### Selecting from crystals of 5 elements by band gap

Which of 11 crystals of 5 elements has a band gap of 4.001 eV, within 0.200 eV? We compute the band gap one candidate at a time with PBEsol in VASP. Each candidate's mean nearest-neighbour distance, from earlier calculations:

```
candidate              mean nearest-neighbour distance (Å)
AlIn7Sb3As2P3 (Pm)                                   2.564
Mg5Zn3TeSeS6 (Cm)                                    2.400
Y3BiSeSO4 (Amm2)                                     2.403
Li4Ti2SiPbO10 (P-4m2)                                1.829
KBe2BBr2O3 (R32)                                     1.830
LaLuYScO6 (R3)                                       2.165
ZnCuAgSnSe4 (P1)                                     2.450
Ge3Sn3Te2Se3S (Amm2)                                 2.720
La2B4BrClO8 (P1)                                     1.672
SrHfTiPbO6 (Pmm2)                                    2.061
RbK2Ti3P3Br6 (P-62m)                                 2.622
```

Earlier results show that, for crystals of 5 elements, the band gap is mostly smaller when the mean nearest-neighbour distance is larger. This guides which candidate comes next.

The search begins with ZnCuAgSnSe4, at 0.000 eV. Below the target, hence La2B4BrClO8 next, whose mean nearest-neighbour distance of 1.672 Å is smaller. Result: 4.139 eV. La2B4BrClO8 reaches 4.139 eV, which meets the target.